At what biaxial strain in the (10-10) plane does the strain normal to the plane of Ti (hcp) reach -2.0 %, within 0.2 %? Calculations with PET-MAD-S 1.6 in UPET 0.3.1 answer this. No setting other than -2.4, -1.2, +1.2 and +2.4 % is open for a run.

The first run, at -1.2 %, gives 1.5 %. The value so far is too high. It is known that a crystal that is stretched in a plane usually gets thinner across it. The next setting is therefore +2.4 %. It gives -2.1 %. The result meets the target within the tolerance. No further runs are needed. Interpolation between the runs puts an exact value of -2.0 % at about +2.30 %.